This section searches 10 crystals that contain scandium for one with an effective hole mass of 0.39 mₑ to within 0.04 mₑ, calculating the effective hole mass of each candidate in turn with LDA in CP2K. For each candidate, the band gap from earlier calculations is as follows.

```
candidate	structure	band gap (eV)
Sc2GaAsN4	Pm	1.2
Sc2SbAsTe2Se4	Pm	0.3
ScAlN2	Pca2_1	1.2
ScBSe3	R-3c	0.7
ScBi2SbSe6	R3m	0.3
Sc3GaN4	P-43m	2.0
YScIn2N4	P3m1	0.8
Sc2AlIn2N5	R3m	1.7
Sc3GaInN5	R3m	1.0
Sc2AlInN4	Cmmm	0.8
```

In earlier results for crystals that contain scandium, band gap and effective hole mass mostly rise together, with a larger band gap corresponding to a larger effective hole mass. Candidates are chosen accordingly.

1. Sc2GaAsN4 is taken first. Result: 1.23 mₑ.
2. The result is too high. Sc2SbAsTe2Se4, with a smaller band gap of 0.3 eV, follows and gives 0.18 mₑ.
3. Linear estimate from the last two points: target at a band gap of about 0.5 eV. Closest remaining candidate: ScBSe3, at 0.7 eV. Result: 0.37 mₑ.

This meets the target within the tolerance, and the search among the crystals ends here.